The task is to find, among 13 crystals that contain iron, a crystal with a minimum direct gap of 1.531 eV, within 0.100 eV. Each candidate is calculated in turn with mBJ in VASP. Before these calculations, all structures had been relaxed with PBEsol. The candidates and their mean atomic mass, which is known in advance, are as follows.

| candidate | mean atomic mass (u) |
|---|---|
| ScAlFe2O6 (R3) | 28.0 |
| LaAlFe2O6 (R3) | 37.4 |
| NaFeSe2 (P4_12_12) | 59.2 |
| Fe3RuSi4 (R3) | 47.6 |
| BiFeO3 (R3c) | 62.6 |
| AlFe2SbO6 (R3) | 35.6 |
| FeF2 (rutile) | 31.3 |
| CaMgFeH6 (F-43m) | 14.0 |
| MgZnFeH6 (F-43m) | 16.8 |
| SrMgFeH6 (F-43m) | 19.3 |
| FeAs4 (C2/c) | 71.1 |
| AlFe2BiO6 (R3) | 44.4 |
| FeSe2 (Pnnm) | 71.3 |

In earlier results for crystals that contain iron, mean atomic mass and minimum direct gap mostly move in opposite directions: a higher mean atomic mass tends to mean a smaller minimum direct gap.

We start with BiFeO3, whose minimum direct gap comes out as 2.419 eV. That is too high, so the next candidate should have a higher mean atomic mass: FeSe2, with 71.3 u. It gives 1.538 eV. That matches the target of 1.531 eV, so this is the crystal we were looking for, found after two runs.